The question is which of 11 lead-doped crystals has a substitution energy of 1.520 eV, within 0.200 eV. The substitution energy is calculated for one candidate at a time with PET-OMat-S in UPET 0.3.1. For each candidate, the distance to the site's neighbours is known from previous calculations and is shown below.

\begin{tabular}{lrrr}
\hline
candidate & crystal structure & defect & mean distance to neighbours (Å) \\
\hline
Sc5GaN6 & C2/m & Pb-doped, cell of 36 atoms & 2.3457 \\
ZnAl & R-3m & Pb-doped, cell of 32 atoms & 3.0226 \\
Ti2Br3Cl3 & – & Pb-doped, sheet, cell of 32 atoms & 2.9213 \\
AlBi3O6 & R3 & Pb-doped, cell of 30 atoms & 2.6165 \\
AlB2 & P6/mmm & Pb-doped, cell of 54 atoms & 2.5834 \\
In4BSb3As2 & R3m & Pb-doped, cell of 30 atoms & 2.9126 \\
Zr3VN4 & Pm-3m & Pb-doped, cell of 32 atoms & 2.5475 \\
AlGa2SbAs2 & P3m1 & Pb-doped, cell of 24 atoms & 2.8271 \\
NaF & rock salt & Pb-doped, cell of 32 atoms & 2.5307 \\
Mg4AlSb & R-3m & Pb-doped, cell of 24 atoms & 3.1930 \\
ScAl5N6 & R3 & Pb-doped, cell of 48 atoms & 2.1765 \\
\hline
\end{tabular}

For lead-doped crystals, earlier results show that the substitution energy is mostly lower where the distance to the site's neighbours is larger, so the search follows that trend.

Pb-doped Sc5GaN6 was calculated first and gives a substitution energy of 7.049 eV.

As the result lies above the target, the search continues with Pb-doped ZnAl, where the distance to the site's neighbours is larger at 3.0226 Å, and obtains 1.243 eV.

Drawing a straight line through the two most recent results suggests a distance to the site's neighbours near 2.9903 Å, so the next candidate is Pb-doped Ti2Br3Cl3, with 2.9213 Å, which yields 1.484 eV.

That matches the target of 1.520 eV, and the search ends after three runs.